This search covers 14 crystals that contain europium. The aim is a volume per atom of 28.5 Å³, within 0.6 Å³, calculated with PBE+U in VASP, one crystal after another. We already have the mean atomic mass of each candidate, listed here:

```
candidate     structure  mean atomic mass (u)
LiEuPb           P6_3mc                   122
Eu6Ni16Si7        Fm-3m                    71
Eu2MnGe2O7      P-42_1m                    51
Eu3Ir4Ge16       I4/mmm                   104
EuZnSi2        I4_1/amd                    68
SmEuB4C8         P4/mmm                    32
EuScCu12As7         P-6                    71
Eu6Zn15Os8        Fm-3m                   118
Eu2Ni4PtB3       P4/mbm                    77
EuNi4B           P6/mmm                    66
EuSi2Sn2         P4_2mc                    89
Ca2Li5Eu2As5       Cmcm                    57
Eu3Pd20Si6        Fm-3m                    95
PrEuAg5Si          Cmcm                   108
```

The choice follows a trend from earlier results: in crystals that contain europium, the mean atomic mass and volume per atom mostly rise together, so a higher mean atomic mass points to a larger volume per atom. We begin the search at Eu2Ni4PtB3, which yields 15.4 Å³. Too low. We pick LiEuPb with a higher mean atomic mass of 122 u and obtain 28.9 Å³. This crystal fits 28.5 Å³, so the search closes after two runs.